The share of Ni replaced by Pt giving ScNi5 (P6/mmm) a lattice parameter c of 3.95 Å (within 0.02 Å) is sought. Each run uses PBEsol in VASP 6.6.1. Runs are available only at 0, 20, 60, 80 and 100 %.

First run at 0 % gives 3.90 Å. Result of the first run is below the target. That run already sat at the limit of the range, so the search can only move one way. 20 % gives 3.96 Å. That meets the tolerance. No further runs needed.